Task: find the strain along the line at right angles to a shortest lattice vector under uniaxial stress at which MgCdCl4 (single layer) has an electron affinity of 3.449 eV, within 0.004 eV. The runs use PBE+D3(BJ) in GPAW. All structures had been relaxed with PBEsol first. That is a different method from the one used here. We can run the calculation at -2, -1, 0, +1 and +2 % only.

First run: 0 %. Result: 3.490 eV. This is too high. One run does not show which way to go. So a second run is made at +1 %. It gives 3.511 eV. A linear estimate from the last two runs gives about −2.0 %. The closest setting we can use is −2 %. The result is 3.449 eV. This is within the tolerance of the target value. We stop here after three runs.